Search for the pressure that brings the Drude plasma energy of ZnCu (CsCl type) to 9.986 eV, within 0.010 eV. The values are calculated with PBEsol in the unnamed code. The calculations can be done at 0, 4, 8 and 12 GPa and at no other setting.

A first calculation at 0 GPa yields 9.748 eV.

A value that is too low at an end setting leaves one direction open. The search takes that direction. 4 GPa gives 9.836 eV.

From the last two runs, a straight line puts the target at about 10.8 GPa. At 12 GPa the value is 9.990 eV.

That meets the tolerance, and the search stops after three runs.